This search looked for the biaxial strain in the (0001) plane that brought the band gap of Mo2TeSe3 (P3m1) to 0.524 eV, within 0.030 eV, using rev-vdW-DF2 calculations in VASP 6.6.1. Runs were possible only at -0.8, 0, +0.8 and +1.6 %.

The first run, at 0 %, gave 0.657 eV. The result lay above the target, and a second point was needed to find the direction. At +0.8 % the value was 0.610 eV. A straight line through the last two runs reached the target at about +2.26 %. The nearest available setting was +1.6 %, which gave 0.475 eV. The search closed with no setting inside the tolerance. The results for +0.8 % and +1.6 %, two neighbouring settings, lay on either side of 0.524 eV. Of these, +1.6 % was closer, giving 0.475 eV. A linear estimate put the target at roughly +1.31 %.